Tuning the pressure of PbS (rock salt) by isotropic strain

The question is at which isotropic strain the pressure of PbS (rock salt) reaches 3.78 GPa, within 0.30 GPa. I answer it with r2SCAN calculations in the unnamed plane-wave code. Only the following settings can be run: -3, -2.5, -2, -1.5, -1 and -0.5 %.

My first setting was -0.5 %, which gives 0.89 GPa.

The value so far is too low. Since compressing the lattice raises the pressure, I moved to -1.5 %, which gave 2.88 GPa.

The straight line through the last two results meets the target at about -1.95 %. At -2 %, the closest setting, the result is 3.98 GPa.

That meets the target within tolerance. I ended the search after three runs.